# Strain along [110] under uniaxial stress as a handle on the mean nearest-neighbour distance of W (bcc)

Using PBEsol in GPAW, we vary the strain along [110] under uniaxial stress for W (bcc) until its mean nearest-neighbour distance comes to 2.714 Å, within 0.002 Å. Only the settings -1.5, -1, -0.5 and 0 % are available for runs.

At 0 %, the first result is 2.733 Å.

Our value is too high. It is known that stretching a crystal usually moves its atoms apart. Following that, we try -1 % and obtain 2.717 Å.

We are closer, but not there yet. Going further, to -1.5 %, gives 2.709 Å.

The search stops without a setting that hits 2.714 Å within the tolerance. The results for the neighbouring settings -1.5 % and -1 % bracket the target, and -1 % is the closer of the two, at 2.717 Å. A linear estimate places the target at roughly -1.19 %.